Which of the crystals with the rock-salt structure that contain germanium has the wanted lattice parameter a

Which of these 9 crystals with the rock-salt structure that contain germanium comes to a lattice parameter a of 5.14 Å, within 0.04 Å? Each is calculated in turn with LDA using CP2K.

Below, the mean atomic mass is listed for each candidate. These values are already known.

```
candidate	mean atomic mass (u)
SiGe	50.36
GeO	44.31
GeSb	97.19
GeTe	100.11
GeC	42.32
GeAs	73.78
GeSn	95.67
GeSe	75.80
GeS	52.34
```

Earlier results for crystals with the rock-salt structure that contain germanium show that those with a higher mean atomic mass mostly have a larger lattice parameter a. This guides the choice among the candidates. For GeSe, calculated first, the result is 5.52 Å. To lower the result, we choose GeS, whose mean atomic mass of 52.34 u is lower. The calculation gives 5.29 Å. This is too high, so a crystal with a lower mean atomic mass is next: GeC, with 42.32 u. It gives 4.29 Å. A straight line through the last two results puts the target at a mean atomic mass of about 50.84 u. Of the remaining candidates, SiGe comes nearest, with 50.36 u, and it gives 5.14 Å. This crystal is therefore the one sought, and the search ends after four runs.